We look for the strain along [110] under uniaxial stress at which SiO2 (rutile) has a basal-plane lattice thermal conductivity at 300 K of 72.9 W/(m K), within 1.0 W/(m K), using PET-OMAD-S calculations in UPET 0.3.1. Calculations are available only at the following settings: -3.6, -2.4, -1.2 and 0 %.

Starting at 0 %, the run gives 64.7 W/(m K). The opening run took the outermost setting and fell short of the target. This leaves a single direction open. Moving to -1.2 % gives 73.5 W/(m K). That falls within the tolerance, which ends the search. It took two runs in total.